For 15 crystals that contain antimony, the density is calculated with LDA in VASP 6.6.1, candidate by candidate, until one reaches 4.942 g/cm³ within 0.200 g/cm³. For all candidates, the mean atomic mass is known beforehand:

| candidate | structure | mean atomic mass (u) |
|---|---|---|
| Na3SbH | Pm-3m | 38 |
| BeSiSb2 | P-4m2 | 70 |
| Hf2Sb | P4/mmm | 160 |
| LaAgSb2 | P4/nmm | 123 |
| Mo3Sb7 | Im-3m | 114 |
| LaSb | P6_3/mmc | 130 |
| GaSb3 | Fm-3m | 109 |
| InSb | rock salt | 118 |
| La2AgAuSb4 | Pccm | 134 |
| TiSb2 | I4/mcm | 97 |
| In2Sb | P6_3/mmc | 117 |
| GaSb | wurtzite | 96 |
| Cu3Sb | Cu3Au type | 78 |
| Zr2SbN | P4/mmm | 80 |
| Cs2AgSbBr6 | Fm-3m | 97 |

Among crystals that contain antimony, a higher mean atomic mass mostly goes with a higher density, according to earlier results. This guides the choice of candidates.

The search starts with LaSb, which gives 5.324 g/cm³. The result lies above the target. Next is LaAgSb2, whose mean atomic mass of 123 u is lower, and the calculation gives 8.164 g/cm³. The result for LaAgSb2 moved away from the target, against the rule of thumb, so mean atomic mass is not all that counts. The search continues. To lower the result, the search moves to a lower mean atomic mass, choosing Cu3Sb (78 u). Its result is 9.418 g/cm³. Contrary to the rule of thumb, Cu3Sb lies further from the target, which shows that mean atomic mass alone does not decide. The search goes on. To lower the result, the search moves to a lower mean atomic mass, choosing Na3SbH (38 u). Its result is 3.192 g/cm³. To raise the result, the search moves to a higher mean atomic mass, choosing BeSiSb2 (70 u). Its result is 4.947 g/cm³. BeSiSb2 meets the target of 4.942 g/cm³ with 4.947 g/cm³, after five runs.